Calculations with LDA, run in CP2K 2026.2, are used to find the biaxial strain in the (001) plane that gives Zr2Ti3N5 (C2/m) a volume per atom of 10.33 Å³ within 0.02 Å³. The runs are restricted to the settings -1.5, -0.75, 0, +0.75 and +1.5 %. Intermediate values cannot be computed.

The search begins at 0 %, with a result of 10.11 Å³. It is known that stretching a crystal usually gives it more volume. With the current value too low, this points to +0.75 % as the next setting, which gives 10.22 Å³. From a straight line through the last two points, about +1.50 % is expected to meet the target. The nearest setting is +1.5 %, and it gives 10.33 Å³. The result lies within the tolerance of the target value, so the search is complete after three runs.